Finding the biaxial strain in the (001) plane at which TiWO5 (Amm2) reaches a given mean nearest-neighbour distance

Our task is to locate the biaxial strain in the (001) plane that brings the mean nearest-neighbour distance of TiWO5 (Amm2) to 1.912 Å, within 0.002 Å, by means of PBEsol calculations in VASP. The search is restricted to the settings at which runs can be performed, namely 0, +1.2, +2.4 and +3.6 %.

At 0 %, the initial run gives 1.883 Å. Because stretching a crystal usually moves its atoms apart, a result that is too low tells us on which side of the current setting to look. The next run uses +1.2 % and yields 1.896 Å. Drawing a straight line through the two most recent points, we expect the target at roughly +2.7 %. The closest setting we can use is +2.4 %. It gives 1.906 Å. From a linear estimate based on the last two runs, the target should be reached at about +3.1 %. The run at +3.6 %, the nearest possible setting, gives 1.913 Å. This meets the target: at +3.6 % the value is 1.913 Å, which agrees with 1.912 Å within the tolerance. In all, four runs were needed.